**Adjustment of biaxial strain in the (001) plane to set the basal-plane product of resistivity and mean free path of TiC (rock salt)**

At what biaxial strain in the (001) plane does the basal-plane product of resistivity and mean free path of TiC (rock salt) equal 23.004 ×10⁻¹⁶ Ω m² to within 0.020 ×10⁻¹⁶ Ω m²? This is determined by PBEsol calculations in Quantum ESPRESSO. Calculations are available only at the following settings: -1.6, -0.8, +0.8 and +1.6 %.

The first run, at +1.6 %, gives 23.476 ×10⁻¹⁶ Ω m². An extreme setting was used first and gave a value above the target. The search is thus confined to the settings on the opposite side, of which −0.8 % is taken next. It yields 23.191 ×10⁻¹⁶ Ω m². Assuming a straight line through the last two results, the target lies near −2.37 %. The run is made at the closest available setting, −1.6 %, and gives 23.005 ×10⁻¹⁶ Ω m². With this result the target of 23.004 ×10⁻¹⁶ Ω m² is reached within the tolerance, and the search stops.